For Bi3AsSe6 (single layer), we want the strain along a shortest lattice vector under uniaxial stress that gives a minimum direct gap of 1.30 eV within 0.01 eV. Calculations with r2SCAN in VASP settle this. Structure relaxation had been done separately, with PBE. We can run the calculations at 0, +1.2, +2.4 and +4.8 %, and at no other settings.

The first run, at 0 %, gives 1.35 eV. Since the first run already used a setting at the edge of the range and gave too high a value, only one direction is left. The run with +1.2 % gives 1.30 eV. This meets the target of 1.30 eV within the tolerance, so no further runs are needed. In total the search took two runs.